## Search among crystals of space group R32 that contain oxygen for a target lattice parameter c

Of 10 crystals of space group R32 that contain oxygen, which reaches a lattice parameter c of 13.373 Å, within 0.050 Å? Calculations with revPBE in SIESTA 5.4.2 answer this, one candidate at a time. Known mean atomic mass of the candidates:

```
candidate,mean atomic mass (u)
LaYAl2O6,37.8
PbTiO3,60.6
ScAlO3,24.0
CrFeO3,31.2
SnPbO3,74.8
AlGaO3,28.9
SiPbO3,56.7
VFeO3,31.0
ScGaO3,32.5
GaInO3,46.5
```

Within crystals of space group R32 that contain oxygen, earlier results show mean atomic mass and lattice parameter c mostly rising together, a higher mean atomic mass with a larger lattice parameter c. This guides the search.

The search starts with PbTiO3, which gives 14.570 Å.

Too high. Next is a crystal with a lower mean atomic mass: AlGaO3, at 28.9 u. It gives 13.408 Å.

This meets the target within the tolerance, so the search ends here with this crystal.